At which biaxial strain in the (001) plane does Li2Zn2GaSb (Pm) reach a mean nearest-neighbour distance of 2.58 Å, within 0.01 Å? This is answered with PBE calculations in the unnamed code. Only the settings -3.6, -2.4, -1.2 and 0 % are available for calculation.

The search starts at 0 %, which gives 2.65 Å. The last result was too high. The relevant physical fact is that stretching a crystal usually moves its atoms apart. Accordingly, −1.2 % was chosen next. This run gave 2.62 Å. From a straight line through the last two results, the target lies at about −2.8 %. The next run is at −2.4 % and gives 2.60 Å. Drawing a straight line through the last two runs gives about −3.6 %. At −3.6 %, the nearest available setting, the result is 2.58 Å. The target is met within the tolerance. The search ends with this run.

All runs described above are collected in the following table in chronological order.

```
strain (%)  mean nearest-neighbour distance (Å)
0                                          2.65
−1.2                                       2.62
−2.4                                       2.60
−3.6                                       2.58
```